The goal is the biaxial strain in the (0001) plane at which Te (P3_121) has an effective hole mass of 0.34 mₑ, to within 0.01 mₑ. Each run uses r2SCAN in GPAW 26.7.0. Runs are possible only at -1, -0.5, 0, +0.5 and +1 %.

The first setting tried is −0.5 %. It yields 0.22 mₑ.

The value is too low, and one point gives no direction. A second run at +0.5 % gives 0.29 mₑ.

By a linear estimate, the target lies at about +1.21 %. The closest available setting is +1 %, and it gives 0.34 mₑ.

The target is 0.34 mₑ, and this result lies within the tolerance. We stop here.

Here are all the runs, in the order they were done.

```
strain (%)	hole mass (mₑ)
-0.5	0.22
0.5	0.29
1	0.34
```